The aim is to find the pressure at which the density of Ga4SeS3 (P3m1) reaches 4.307 g/cm³, within 0.020 g/cm³. This is determined with PBE+D3(BJ) calculations in GPAW 26.7.0. Runs are available at 0, 1, 2 and 4 GPa and at no intermediate or further settings.

Starting at 0 GPa, the calculated value is 4.195 g/cm³. The result so far is too low. Since pressure raises the density, the next run used 1 GPa, which gave 4.318 g/cm³. The result is within the tolerance, which ends the search. In total, two runs were needed. Interpolated between the calculated points, the setting for exactly 4.307 g/cm³ is about 0.91 GPa.